**BaSrCa2Ti4O12 (I4/mmm): reaching a set mean nearest-neighbour distance by adjusting biaxial strain in the (001) plane**

I am looking for the biaxial strain in the (001) plane at which the mean nearest-neighbour distance of BaSrCa2Ti4O12 (I4/mmm) comes to 2.105 Å (within 0.001 Å), using rigid-ion Morse in LAMMPS. I can only run calculations at the following settings: 0, +1, +2 and +3 %.

I started at 0 %, which gives 2.098 Å. The value so far was too low. Since stretching a crystal usually moves its atoms apart, I moved to +1 %, on the side this points to, and obtained 2.102 Å. On a linear estimate through the last two runs, the target lies at about +1.8 %. I used +2 %, the nearest available, and obtained 2.105 Å. This result lies within the tolerance, and I ended the search at this point.

The following table gathers the runs discussed above, listed in the sequence in which I performed them.

\begin{tabular}{lr}
\hline
strain (\%) & mean nearest-neighbour distance (Å) \\
\hline
0 & 2.098 \\
1 & 2.102 \\
2 & 2.105 \\
\hline
\end{tabular}